### Search over thickness of a hydrogen-capped film with (111) faces for a prescribed electron affinity of Si (diamond)

Using VASP with rSCAN, we determined which thickness of a hydrogen-capped film with (111) faces brings the electron affinity of Si (diamond) to 3.688 eV, allowing a deviation of 0.020 eV. The structures employed here were taken from earlier relaxations performed with PBEsol. Runs are available at 6.3, 9.4, 12.5 and 15.7 Å and at no other settings.

Starting at 12.5 Å, we obtain 3.785 eV. The value is too high. A further run at 15.7 Å was needed to determine the direction of the trend, and gives 3.844 eV. The previous step increased the deviation from the target. The next setting, 6.3 Å, lies on the opposite side and gives 3.482 eV. Since the target is bracketed by the runs at 6.3 Å and 12.5 Å, the next calculation was made at 9.4 Å, within this interval, and yields 3.690 eV. This meets the target within the tolerance, and the search is therefore complete.